We look for a crystal among 14 crystals of space group P-3m1 that contain antimony whose minimum optical phonon frequency is 77.96 cm⁻¹, to within 4.00 cm⁻¹. Each candidate is calculated in turn with PET-OMat-S, using UPET.

For each candidate, the bulk modulus is already known from previous calculations. The values are:

| candidate | bulk modulus (GPa) |
|---|---|
| NbMnSb2 | 87.2 |
| MgSb2C2 | 31.2 |
| NiAuSb2 | 92.3 |
| AuSn2Sb | 38.5 |
| BaSrIn4Sb4 | 33.5 |
| CuAgSb2 | 62.4 |
| NiAgSb2 | 81.2 |
| Bi2SbTe3 | 45.8 |
| CaMg2Sb2 | 40.2 |
| Mg3Sb2 | 42.1 |
| CuAuSb2 | 77.3 |
| SrCaCu2Sb2 | 49.3 |
| ScMn2Sb2 | 37.2 |
| CrFeSb2 | 81.1 |

Earlier results for crystals of space group P-3m1 that contain antimony show that those with a higher bulk modulus mostly have a higher minimum optical phonon frequency. This guides the choice of the next candidate.

For CrFeSb2, the first crystal calculated, the result is 134.66 cm⁻¹. Since the value is too high, the next candidate is MgSb2C2, with a lower bulk modulus of 31.2 GPa. Its result is 55.39 cm⁻¹. A straight line through the last two results places the target at a bulk modulus of about 45.4 GPa. The closest remaining candidate is Bi2SbTe3 (45.8 GPa), which gives 55.62 cm⁻¹. That is below the target, so we choose CuAuSb2, whose bulk modulus of 77.3 GPa is higher. It gives 64.96 cm⁻¹. Taken together, the results and the search rule indicate that the wanted crystal should have a bulk modulus in the range from 77.3 GPa to 81.1 GPa. None of the untried candidates has a bulk modulus in this range, so the search stops here. Of all crystals computed, CuAuSb2 came closest, with 64.96 cm⁻¹.